I searched for the biaxial strain in the (10-10) plane that gives GaInN2 (P3m1) a minimum direct gap of 0.47 eV, accepting a deviation of 0.01 eV. All runs used LDA with GPAW 26.7.0. The available settings are limited to -1, 0, +1 and +2 %, so the answer has to be taken from among these.

At +2 %, the calculation gives 0.20 eV. With the first run at the end of the available range giving a value that is too low, all remaining settings lie on one side of it. Of these, 0 % is tried next and gives 0.44 eV. That moved toward the target without reaching it. Continuing in the same direction to -1 % gave 0.47 eV. The result is within the tolerance, which ends the search after three runs.